# Searching films that contain indium for a given ionisation energy

Among 8 films that contain indium, the goal is an ionisation energy of 4.9 eV, within 0.1 eV. Candidates are calculated individually with PBE+D3 using CP2K 2026.2.

From earlier calculations, the mean nearest-neighbour distance of each candidate is already known:

```
candidate            crystal structure                    film  mean nearest-neighbour distance (Å)
GaInSbP(11-20)                     R3m                   8.5 Å                                 2.49
InSb(11-20)                   wurtzite                  11.7 Å                                 2.85
InP(10-10)                    wurtzite                   3.6 Å                                 2.52
GaInAsN(11-20)                       –  8 Å, As at the surface                                 2.10
Ga2In2AsPN2(11-20)                   –   8 Å, P at the surface                                 2.09
GaIn2Sb3(010)                     Imm2                   6.8 Å                                 2.78
Ga2In2SbAsN2(11-20)                  –  8 Å, Sb at the surface                                 2.12
In3Sb2As(010)                     Imm2                  13.8 Å                                 2.74
```

In films that contain indium, the mean nearest-neighbour distance and ionisation energy have tended to move in opposite directions in earlier results: a larger mean nearest-neighbour distance mostly means a lower ionisation energy. That guides the search. The first candidate, Ga2In2AsPN2(11-20), gives 5.2 eV. Since the result is too high, I moved to a crystal with a larger mean nearest-neighbour distance, namely GaInSbP(11-20) (2.49 Å), which gives 4.9 eV. With this result the crystal counts as a match for 4.9 eV, and no further candidates need to be checked.